This search covered 9 crystals of space group R3m and sought a minimum optical phonon frequency of 87.75 cm⁻¹, within 1.00 cm⁻¹. Each candidate was calculated individually with PBE+D4 using CP2K.

The following table lists the candidates together with their volume per atom, taken from earlier calculations.

\begin{tabular}{lr}
\hline
candidate & volume per atom (Å³) \\
\hline
InTe & 35.5 \\
In5As4P & 28.2 \\
InSe & 29.4 \\
Al2AsP & 21.5 \\
In2TeC & 24.9 \\
As2Te2Se & 25.3 \\
InS & 26.1 \\
Hg2PBr & 30.1 \\
GaTlP2 & 23.8 \\
\hline
\end{tabular}

Earlier results for crystals of space group R3m showed that those with a larger volume per atom mostly had a lower minimum optical phonon frequency. This trend guided the choice of candidates.

1. First, 15.54 cm⁻¹ was obtained for Hg2PBr.
2. The result fell short of the target, so a candidate with a smaller volume per atom was calculated next. For GaTlP2, with 23.8 Å³, the result was 45.86 cm⁻¹.
3. As the result was too low, Al2AsP followed, with a smaller volume per atom of 21.5 Å³. It gave 88.33 cm⁻¹.

The result met the target of 87.75 cm⁻¹ within the tolerance, and this crystal was taken as the one sought.